Calculations with LDA in the unnamed plane-wave code are used to locate the uniaxial strain along z at which the volume per atom of MoSi2 (I4/mmm) equals 13.31 Å³ to within 0.02 Å³. Runs are available only at -3, -2.5, -2, -1.5, -1, -0.5, 0, +0.5, +1, +1.5, +2, +2.5 and +3 %.

We begin at -2 % and obtain 12.80 Å³.

The result so far is too low. Since stretching a crystal usually gives it more volume, the next run uses +1 %, which gives 13.19 Å³.

From the last two runs, a straight line places the target at roughly +1.92 %, so the nearest available setting, +2 %, is run next and gives 13.32 Å³.

This meets the target of 13.31 Å³ within the allowed deviation. No further runs are needed.